This entry determines, by calculations with PBE in VASP 6.6.1, the pressure that brings the lattice parameter b of WCS (C2/m) to 3.0615 Å within 0.0020 Å. Calculations are available at the following settings only: 0, 2.5, 5, 7.5 and 10 GPa.

A first run at 0 GPa gives 3.0904 Å.

Given that pressure usually shortens the lattice parameters, a value that is too high points towards 5 GPa. The run at that setting gives 3.0671 Å.

Since the last step helped but fell short, the setting is taken further, to 10 GPa, where the result is 3.0457 Å.

The results at 5 GPa and 10 GPa lie on either side of the target. A run at the intermediate setting 7.5 GPa gives 3.0562 Å.

No available setting meets the target. Settings 5 GPa and 7.5 GPa are adjacent and bracket 3.0615 Å, yet both miss it by more than the tolerance. The nearer result, 3.0562 Å, comes from 7.5 GPa, and a straight line between the two results crosses the target at roughly 6.3 GPa.